**Which of the crystals of space group C2 has the wanted band gap**

The question is which of 12 crystals of space group C2 has a band gap of 0.83 eV, within 0.10 eV. We calculate the band gap one candidate at a time, with r2SCAN+rVV10 in VASP. The structures used here were not relaxed with the same method. They had been relaxed earlier with PBE.

The table below lists the known mean atomic mass of each candidate.

<table>
<tr><th>candidate</th><th>mean atomic mass (u)</th></tr>
<tr><td>NaLiTaNbO6</td><td>40.0</td></tr>
<tr><td>HfSiSn2O8</td><td>47.7</td></tr>
<tr><td>SiSn3S8</td><td>53.4</td></tr>
<tr><td>SiGe2SnS8</td><td>45.7</td></tr>
<tr><td>Na2AlGaSi4O12</td><td>22.4</td></tr>
<tr><td>Ag6TeSCl2</td><td>87.8</td></tr>
<tr><td>Cd4P6ICl</td><td>66.5</td></tr>
<tr><td>Au6TeSCl2</td><td>141.2</td></tr>
<tr><td>HfSn3O8</td><td>55.2</td></tr>
<tr><td>Si3Pb2C5</td><td>55.9</td></tr>
<tr><td>SiGe3S8</td><td>41.9</td></tr>
<tr><td>SiGeSn2S8</td><td>49.6</td></tr>
</table>

Earlier results for crystals of space group C2 show that those with a higher mean atomic mass mostly have a smaller band gap, and this guides the choice. We start with Si3Pb2C5, which gives 1.91 eV. We are above the target, so we move to a higher mean atomic mass and take Ag6TeSCl2 (87.8 u). The result is 0.83 eV. This crystal satisfies the requirement, and we can stop after two runs.